This section determines the biaxial strain in the (0001) plane at which Ti2CN (R-3m) attains a mean nearest-neighbour distance of 2.1047 Å, within 0.0010 Å, using PBE calculations carried out in VASP 6.6.1. Calculations are available at -3, -2, -1 and 0 % and at no other settings.

The search opens with a run at 0 %, which gives 2.1315 Å. The value so far is too high. Since stretching a crystal usually moves its atoms apart, the next setting is -1 %, which gives 2.1224 Å. A straight line through the last two runs reaches the target at about -2.9 %. The nearest available setting is -3 %, which gives 2.1043 Å. The target of 2.1047 Å is thereby met within the tolerance, after three runs in all.